Biaxial strain in the (0001) plane as a handle on the density of WSeS (P-6m2)

In this exercise, the biaxial strain in the (0001) plane is varied until the density of WSeS (P-6m2) lies within 0.010 g/cm³ of 8.614 g/cm³. The density is calculated with rev-vdW-DF2 in VASP 6.6.1. You may choose from -1, -0.5, 0, +0.5 and +1 %, and no other settings are possible.

The first run, at -0.5 %, gives 8.548 g/cm³. So far the result is too low, and it is known that stretching a crystal usually lowers its density. The search therefore continues with -1 % and obtains 8.616 g/cm³. Since this is within the tolerance, no further runs are needed. In total the search took two runs. If one interpolates between the runs, 8.614 g/cm³ itself falls at about -0.985 %.